## Notes on biaxial strain in the (0001) plane and the target mean nearest-neighbour distance of Na3Sb (P6_3/mmc)

Target: a mean nearest-neighbour distance of 3.135 Å for Na3Sb (P6_3/mmc), within 0.002 Å. To get there, the biaxial strain in the (0001) plane is changed and each run is calculated in the unnamed plane-wave code with r2SCAN. Runs can be done only at -1.5, -0.75, 0, +0.75 and +1.5 %.

First run at 0 %: 3.117 Å. Stretching a crystal usually moves its atoms apart. With the value too low, that points to +0.75 % as the next setting. Result: 3.125 Å. On a linear estimate the target lies at about +1.69 %. The closest setting that can be run is +1.5 %: 3.134 Å. Close enough to 3.135 Å. Stopped after three runs.